This workflow searches 11 films with (010) faces for an ionisation energy of 5.9 eV, accepting results within 0.1 eV. Each candidate is calculated in turn with r2SCAN in VASP. These calculations start from structures that had already been relaxed with PBE.

The band gap of each candidate is known from earlier calculations and is listed below.

| candidate | crystal structure | film | band gap (eV) |
|---|---|---|---|
| TiO2(010) | Pbca | 9.3 Å | 3.006 |
| HfSn3O8(010) | Cmmm | 6.9 Å | 2.145 |
| Sn2Sb2Se5(010) | Cm | 5.9 Å | 1.380 |
| Sc2Se3(010) | Pnma | 5.7 Å | 1.599 |
| MgSiSb2(010) | Pna2_1 | 13.5 Å | 0.970 |
| Pb6SeS5(010) | C2/m | 19.2 Å | 0.510 |
| Si4GeC3(010) | Cm | 8.1 Å | 0.690 |
| Pb2O3(010) | P2_1/c | 5.8 Å | 1.495 |
| Al2Ga2InAs5(010) | Cm | 8.2 Å | 1.453 |
| SnPbTeS(010) | Cm | 8.8 Å | 1.180 |
| Li2CuO2(010) | Immm | 3.7 Å | 1.123 |

The search draws on a trend seen in earlier results for films with (010) faces, where a larger band gap mostly comes with a higher ionisation energy.

First, Al2Ga2InAs5(010) is calculated, giving 5.4 eV. As the value falls short of the target, a crystal with a larger band gap is chosen next. This is Sc2Se3(010), at 1.599 eV, and the result is 6.2 eV. The result lies above the target. We therefore move to a smaller band gap and try Pb2O3(010) (1.495 eV), which gives 5.9 eV. This crystal meets the target of 5.9 eV, which concludes the search after three runs.